# Which of the crystals that contain aluminium comes closest to a target formation energy

Here the task is to pick, out of 16 crystals that contain aluminium, one whose formation energy is −0.62 eV/atom, within 0.04 eV/atom. Each candidate is run separately with LDA in VASP 6.6.1. Here is the volume per atom for each candidate, taken from earlier calculations:

| candidate | volume per atom (Å³) |
|---|---|
| Al2GaAsN2 (I-4m2) | 13.83 |
| Hf2Al3Ni (R-3m) | 15.50 |
| GaAlN2 (R-3m) | 8.65 |
| AlInBiP (Pm) | 27.60 |
| Al6As5N (P3m1) | 20.31 |
| Al3GaSb4 (I2_12_12_1) | 28.56 |
| Ta4Al11Ni (C222) | 15.03 |
| TaAlMoC (P6_3mc) | 13.41 |
| Al4CuAg (I422) | 15.51 |
| AlGa3Sb4 (R3m) | 28.05 |
| Y3Al2In3N8 (Cm) | 11.93 |
| Al5Ni2 (R-3m) | 13.59 |
| Al2In2PN3 (Pmm2) | 14.54 |
| AlGeTe3 (P-31m) | 28.58 |
| Al3Co (Cu3Au type) | 12.99 |
| Al4InSbAs4 (Imm2) | 24.61 |

The choice is guided by a trend seen in earlier results for crystals that contain aluminium: a larger volume per atom mostly goes with a higher formation energy.

The first candidate is Hf2Al3Ni, and its formation energy comes out as −0.55 eV/atom.

Too high. Moving to a smaller volume per atom, the next candidate is Al2GaAsN2 at 13.83 Å³, giving −0.70 eV/atom.

A straight line through the last two results puts the target at a volume per atom of about 14.72 Å³. Of those left, Al2In2PN3 comes nearest (14.54 Å³), and it gives −0.64 eV/atom.

Close enough: this is the crystal that was wanted.